Setting the in-plane stress of AuPdSn8 (C222) through the biaxial strain in the (010) plane

Here is the question. At which biaxial strain in the (010) plane does the in-plane stress of AuPdSn8 (C222) reach −0.850 GPa, within 0.200 GPa? We answer it with PBEsol calculations in GPAW 26.7.0. There are runs at -1.6, -0.8, +0.8 and +1.6 %. Those are the only settings we can use.

Start with +0.8 %. The value comes out at 0.815 GPa.

The value came out too high. What we know is that more stretching needs more tensile stress. So −1.6 % is the sensible next step. It gives −1.494 GPa.

A linear estimate from the last two points puts the target near −0.93 %. We run at −0.8 %, the closest available setting. That gives −0.838 GPa.

That result falls inside the tolerance. The search ends here, with three runs in total.